# Screening crystals that contain tin for a target elastic constant C12

Calculations with PET-OMAD-S in UPET 0.3.1 are made one candidate at a time to find which of 10 crystals that contain tin has an elastic constant C12 of 53 GPa, within 4 GPa. For each candidate, the volume per atom from previous calculations is given in the table below.

| candidate | volume per atom (Å³) |
|---|---|
| LiMgSn (P6_3/mmc) | 21.6 |
| CdSnSbP (R3m) | 29.7 |
| MgAg2SnS4 (I-42m) | 23.2 |
| Cd2SiSnP4 (I-4) | 22.9 |
| Sn4PbSe5 (I4/mmm) | 26.7 |
| TiSn5N8 (F-43m) | 12.8 |
| Si4Ge3Sn2C3 (P3m1) | 17.3 |
| CaSnPN (R3m) | 17.1 |
| PbSnS2 (R-3m) | 24.6 |
| Mg4SnTe4Se (R3m) | 25.8 |

Among crystals that contain tin, those with a larger volume per atom have mostly had a lower elastic constant C12 in earlier results, and the search uses this as a guide.

First, Mg4SnTe4Se is calculated. Its elastic constant C12 is 29 GPa.

Too low. Moving to a smaller volume per atom, the next candidate is Cd2SiSnP4 (22.9 Å³), with a result of 58 GPa.

A linear estimate based on the last two results points to a volume per atom of about 23.4 Å³, and MgAg2SnS4, the nearest remaining candidate at 23.2 Å³, yields 50 GPa.

This lies inside the tolerance, which identifies this crystal as the one sought.